### Finding a crystal with a set band gap among crystals that contain fluorine

Out of 12 crystals that contain fluorine, we want the one with a band gap of 3.3 eV within 0.1 eV. The band gap comes from HSE06@PBE calculations in GPAW, done candidate by candidate. We did not relax the structures again here. They come from an earlier relaxation with PBE. Each candidate's mean atomic mass is known in advance and given below.

<table>
<tr><th>candidate</th><th>mean atomic mass (u)</th></tr>
<tr><td>PbBrF (P4/nmm)</td><td>102.03</td></tr>
<tr><td>Cs2PbF6 (Fm-3m)</td><td>65.22</td></tr>
<tr><td>BaCaF4 (R-3m)</td><td>42.23</td></tr>
<tr><td>HfNF (P-1)</td><td>70.50</td></tr>
<tr><td>Li2NbOF5 (P3_1)</td><td>24.20</td></tr>
<tr><td>KAl2MoF6 (Fm-3m)</td><td>30.30</td></tr>
<tr><td>BaPtF6 (R-3)</td><td>55.80</td></tr>
<tr><td>CsNaF2 (P4/mmm)</td><td>48.47</td></tr>
<tr><td>BaPdF4 (I4/mcm)</td><td>53.29</td></tr>
<tr><td>CaZnF4 (I4_1/amd)</td><td>30.24</td></tr>
<tr><td>YTaN2F2 (P-4m2)</td><td>55.98</td></tr>
<tr><td>Cs2Pb2Cl5F (Amm2)</td><td>87.65</td></tr>
</table>

Among crystals that contain fluorine, a higher mean atomic mass mostly goes with a smaller band gap, according to earlier results. This tells us where to look first.

We start with HfNF, which gives 4.2 eV. To bring the value down we choose a higher mean atomic mass: Cs2Pb2Cl5F has 87.65 u and gives 3.3 eV. That is within the tolerance, so this is the crystal we were looking for.